I tried to determine the thickness of a film with (001) faces at which Li2TiF6 (P4_2/mnm) reaches a minimum direct gap of 4.705 eV, allowing a deviation of 0.010 eV. All runs were done with PBE in CP2K. Before these calculations, I had relaxed the crystal structures with r2SCAN. I could only run the calculations at 4.5, 9.1, 13.6 and 18.1 Å.

The first calculation was at 13.6 Å, and the result was 4.602 eV. The first result was too low. To see which direction would bring it up, I also calculated at 18.1 Å and got 4.576 eV. To correct the wrong direction of the last step, I ran 9.1 Å next and obtained 4.704 eV. That is close enough to the target of 4.705 eV, and the search ended after three runs.

I have collected every run in the following table, keeping the order in which they were done.

```
thickness (Å)  minimum direct gap (eV)
13.6                             4.602
18.1                             4.576
9.1                              4.704
```